### Finding a crystal with a chosen density among crystals of the NiAs type

Which of 9 crystals of the NiAs type has a density of 5.6 g/cm³, within 0.1 g/cm³? We calculate the density with PET-MAD-S 1.6 in UPET 0.3.1, one candidate at a time. The mean atomic mass of the candidates is already available and is listed here.

```
candidate  mean atomic mass (u)
NbTe                     110.25
NaBi                     115.98
NbS                       62.48
TiGe                      60.25
NbSe                      85.94
RhSn                     110.81
TiS                       39.96
GaSn                      94.22
VN                        32.47
```

We can use what earlier results tell us about crystals of the NiAs type. In these, the ones with a higher mean atomic mass mostly also have a higher density, and this steers the search.

1. First up is NbTe. Its density is 8.5 g/cm³.
2. The result is above the target. We therefore move to a lower mean atomic mass and try TiGe (60.25 u), which gives 5.6 g/cm³.

That makes this crystal the one we wanted, and the search is done.